We ask at which biaxial strain in the (001) plane the density of Pb2SeS (P4/mmm) reaches 8.17 g/cm³, within 0.02 g/cm³, and answer with PET-OMAD-S calculations in UPET 0.3.1. We treat the settings as a discrete list: -2.25, -1.5, -0.75 and 0 %. A run at any value outside this list is not possible.

Our first setting is 0 %. It gives 8.05 g/cm³. The last value is too low, and stretching a crystal usually lowers its density. So we step to -0.75 %, where the calculation returns 8.16 g/cm³. This is within the tolerance, so the search stops here.